The question is which of 10 crystals of four elements has an effective electron mass of 1.03 mₑ, to within 0.07 mₑ. The effective electron mass is calculated for one candidate at a time with VASP at the PBEsol level. Earlier calculations give the band gap of each candidate, as listed in the table below.

| candidate | structure | band gap (eV) |
|---|---|---|
| Zr3Hf3N4O6 | Cm | 2.7 |
| ZnCd3Te2Se2 | Cmm2 | 0.5 |
| Ti5Pt5Si2Ge3 | R3m | 0.9 |
| Sr2CdWO6 | Fm-3m | 2.9 |
| Y2ScGaN4 | P-42m | 0.5 |
| YScSi2O7 | C2/m | 4.6 |
| TiGe2SnO6 | P4mm | 1.1 |
| K4Li4TeS3 | I4mm | 2.8 |
| Al4Ga2As5P | P3m1 | 1.0 |
| Nb4Co4SnPb3 | P-43m | 1.0 |

For crystals of four elements, previous results indicate that the effective electron mass tends to be larger when the band gap is larger. This tendency informs which candidate is tried.

The first candidate is ZnCd3Te2Se2, whose effective electron mass comes out at 0.05 mₑ.

To raise the result, a candidate with a larger band gap is needed, and Zr3Hf3N4O6 (2.7 eV) is calculated next, giving 0.99 mₑ.

The result agrees with the target of 1.03 mₑ to within the tolerance, so this crystal is the one required.